What pressure gives YNbCoAu (Amm2) the lattice parameter c we are after

To find the pressure at which YNbCoAu (Amm2) has a lattice parameter c of 10.5243 Å (within 0.0300 Å), I did a series of PBEsol runs with CP2K 2026.2. We can run at 0, 3, 6 and 12 GPa, but not at anything in between or beyond those.

Starting at 0 GPa, I obtained 10.8436 Å.

So far the value had come out too high. As pressure usually shortens the lattice parameters, the sensible next step was 6 GPa, and that run gave 10.5336 Å. That falls within the tolerance, so no further runs were needed.